Using PBEsol+D3 in SIESTA, we calculate the maximum zone-centre phonon frequency without LO shift of 11 crystals of three elements one by one until we find a maximum zone-centre phonon frequency without LO shift of 305.4 cm⁻¹ within 20.0 cm⁻¹. Earlier calculations give the bulk modulus of each candidate, as listed in the table below.

```
candidate  structure  bulk modulus (GPa)
MgGeN2          P3m1               132.2
SiSnC2           R3m               167.1
Rb4HCl3       P4/mmm                15.5
Cd4TeS3         P3m1                66.2
Mg2Zn3O5         R3m               140.6
Zn2TeSe         P3m1                57.8
In3AsP2         Imm2                64.2
ZnSnSe2          R3m                39.1
Mg2TeSe       Pmn2_1                44.7
LiInO2          R-3m               103.0
Ca2AsBr         R-3m                40.3
```

In earlier work on crystals of three elements, crystals with a higher bulk modulus mostly had a higher maximum zone-centre phonon frequency without LO shift. We rely on this trend, within crystals of three elements, to pick the next candidate.

The first calculation, for ZnSnSe2, gives 252.3 cm⁻¹. As the value falls short of the target, the next candidate is chosen with a higher bulk modulus. This is Mg2TeSe (44.7 GPa), which yields 309.8 cm⁻¹. So this is the crystal we were looking for.